Using PET-OMAD-S in UPET, we search for the biaxial strain in the (100) plane that brings the mean nearest-neighbour distance of Na4Au2SbAs (Amm2) to 2.784 Å, accepting any result within 0.003 Å. The calculations can be done at -1.5, -0.75, 0, +0.75 and +1.5 % and at no other settings.

The search begins at 0 %, with a result of 2.811 Å. Our current value was too high. Physics helps here: stretching a crystal usually moves its atoms apart. That fixes the side of the next setting, -0.75 %, and the run there gave 2.798 Å. A straight line through the last two runs reaches the target at about -1.56 %. The nearest setting available is -1.5 %, and it gives 2.785 Å. The value is within the tolerance, and we stopped the search at this point, after three runs in total.